The longitudinal speed of sound of crystals of four elements and the search for a target value

Among 9 crystals of four elements, which one has a longitudinal speed of sound of 4.1 km/s to within 0.1 km/s? We calculate the longitudinal speed of sound with MACE-MPA-0+D3(BJ) in MACE, taking one candidate at a time.

The table below lists the mean nearest-neighbour distance of each candidate, as known from earlier calculations.

| candidate | structure | mean nearest-neighbour distance (Å) |
|---|---|---|
| BaHfP2O8 | P-3m1 | 1.6996 |
| Ga2InSb2As | Cm | 2.5721 |
| Cu2HgSiSe4 | I-4 | 2.3845 |
| Zr5HfSi2O16 | I-4m2 | 1.9121 |
| K2PtIBr3 | Amm2 | 2.7498 |
| Al2GaIn4P7 | R3m | 2.4302 |
| BaHfSb2O8 | P-3m1 | 1.9769 |
| LaMg2TaO6 | C2/m | 2.0145 |
| Ca2MgHg3O6 | C2/m | 2.0662 |

The search is guided by a trend seen in earlier results for crystals of four elements, namely that those with a larger mean nearest-neighbour distance mostly have a lower longitudinal speed of sound.

Starting with Ca2MgHg3O6, we obtain a longitudinal speed of sound of 3.9 km/s. Since the value is too low, we choose BaHfSb2O8, which has a smaller mean nearest-neighbour distance of 1.9769 Å. The calculation yields 4.1 km/s. This value lies within the tolerance of the target, so this crystal is the one we were looking for.